Looking for the share of S replaced by Te that puts the volume per atom of SiS2 (Ibam) at 31.112 Å³ to within 0.500 Å³, using r2SCAN+D4 calculations in VASP. The available settings are limited to 0, 25, 50, 75 and 100 %, and the answer must be sought among these.

At 75 % the first run comes out at 33.509 Å³. That is too high, and one run doesn't show which way to go, so we tried 100 % next. It gives 35.207 Å³. A straight line through the last two runs hits the target at about 40 %. The nearest available setting is 50 %, which gives 30.842 Å³. That matches 31.112 Å³ within the tolerance. Search finished.